### Finding the share of La replaced by Y at which LaLuO3 (Pnma) reaches a target lattice parameter b

Finding the share of La replaced by Y at which the lattice parameter b of LaLuO3 (Pnma) is 8.297 Å, within 0.005 Å, took several PBEsol calculations in VASP, which I describe below. The settings open to us are 0, 25, 50, 75 and 100 %, and no other values can be run.

At 50 %, the first calculation came out at 8.264 Å. The value was too low. A single run says nothing about the direction, so the second run went to 25 %, where the result was 8.298 Å. Since this lies within the tolerance, the search was complete after two runs.